Screening crystals that contain gallium for a target effective hole mass

Among 14 crystals that contain gallium, I'm looking for one whose effective hole mass comes to 0.251 mₑ, within 0.040 mₑ. Method: r2SCAN in VASP 6.6.1, one candidate per run. These runs start from structures that PBE had already relaxed. From earlier calculations, the band gap of each candidate is already known:

```
candidate    structure  band gap (eV)
Al2Ga2BP5          R3m            1.0
GaAgSeS             C2            0.9
Al2Ga2InAs5         Cm            1.0
Al2Ga2As3P          Cm            1.3
AlGaBi2O6          R-3            3.0
Al3GaIn2Sb6         C2            0.8
Al2Ga2SbAs3         Cm            0.9
Al6GaAs7           R3m            1.6
Al2GaN3           Immm            3.1
Y2GaInO6         P-6m2            2.7
YGaBN3            P3m1            1.5
GaInTeS             Pm            1.3
YGaO3             R-3c            4.4
AlGa4P4N            Cm            0.8
```

Earlier results for crystals that contain gallium show that those with a larger band gap mostly have a larger effective hole mass as well. That guides which candidate to try.

Starting with AlGaBi2O6, the calculated effective hole mass is 1.074 mₑ. The result is above the target, so the next candidate should have a smaller band gap. Al2Ga2InAs5 has 1.0 eV and comes out at 0.154 mₑ. Too low. Going to a larger band gap, I picked Al2Ga2As3P (1.3 eV), which gives 0.201 mₑ. A linear estimate from the two most recent results suggests a band gap of approximately 1.6 eV. The nearest remaining candidate is Al6GaAs7, with 1.6 eV, which yields 0.256 mₑ. That is the one. Finished after four runs.